## Search for the biaxial strain in the (001) plane that gives MnB (Pnma) a target volume per atom

The question is at which biaxial strain in the (001) plane the volume per atom of MnB (Pnma) reaches 8.593 Å³, within 0.030 Å³. Calculations with PBEsol in VASP answer it. Only the settings 0, +1.5, +3 and +4.5 % are available for runs.

The first run is made at 0 %. It gives 8.080 Å³. The current value is too low. It is known that stretching a crystal usually gives it more volume. The next setting is chosen on that basis. The run uses +1.5 %. It gives 8.254 Å³.

A linear estimate from the last two runs gives about +4.4 %. The closest setting available is +4.5 %. The run there gives 8.612 Å³. This lies within the tolerance. The search ends after three runs.